From 11 films with (10-10) faces, a crystal is to be identified whose ionisation energy is 6.16 eV, within 0.06 eV. The ionisation energy is obtained one candidate at a time from r2SCAN calculations in GPAW 26.7.0. Earlier calculations provide the band gap for every candidate, as shown below.

| candidate | crystal structure | film | band gap (eV) |
|---|---|---|---|
| InSb(10-10) | wurtzite | 11.9 Å | 0.8 |
| CdTe(10-10) | wurtzite | 15.9 Å | 1.5 |
| SiO2(10-10) | R32 | 4.6 Å | 4.5 |
| GaSb(10-10) | wurtzite | 15.2 Å | 0.7 |
| HgS(10-10) | wurtzite | 14.4 Å | 0.6 |
| CdS(10-10) | wurtzite | 3.6 Å | 2.4 |
| Sc2InN3(10-10) | P-3m1 | 8.4 Å | 0.4 |
| InP(10-10) | wurtzite | 10.8 Å | 1.4 |
| KAgBr2(10-10) | P-3m1 | 7.3 Å | 2.9 |
| CsICl2(10-10) | R-3m | 7.2 Å | 2.5 |
| AlAs(10-10) | wurtzite | 10.5 Å | 1.9 |

Among films with (10-10) faces, a larger band gap has in earlier results mostly gone with a higher ionisation energy, and the search is guided accordingly.

The first crystal calculated is CdS(10-10), with a result of 5.95 eV.

The value is too low. Taking CsICl2(10-10) next, whose band gap is 2.5 eV and thus larger, gives 6.18 eV.

This crystal therefore satisfies the condition, and the search ends after two runs.